The in-plane stress of CaZrO3 (P3m1) is to be brought to -6.92 GPa, within 0.60 GPa, by choosing the biaxial strain in the (0001) plane. Calculations use SevenNet-l3i5+D3(BJ) in SevenNet 0.13.0. Only the settings -2, -1, +1 and +2 % are available for calculation.

Run 1 is at +1 % and gives 2.79 GPa. The last result was too high. The relevant physical fact is that more stretching needs more tensile stress. Accordingly, -1 % was chosen next. This run gave -3.12 GPa.

A straight line through the last two runs reaches the target at about -2.3 %. The nearest available setting is -2 %, which gives -6.58 GPa. The target is met within the tolerance. The search ends with this run.